The question is at which biaxial strain in the (110) plane the strain normal to the plane of Sr3Ru2O7 (I4/mmm) reaches −2.0 %, within 0.2 %. We answer it with MACE-MPA-0 calculations in MACE. Only -2, -1, +1 and +2 % are possible settings for a run here.

The first calculation is at −1 %, and it gives 1.0 %. So far the result is too high. The physics helps here: a crystal that is stretched in a plane usually gets thinner across it. Following that, we run +2 % and obtain −2.0 %. The result matches −2.0 % within the tolerance, which ends the search after two runs.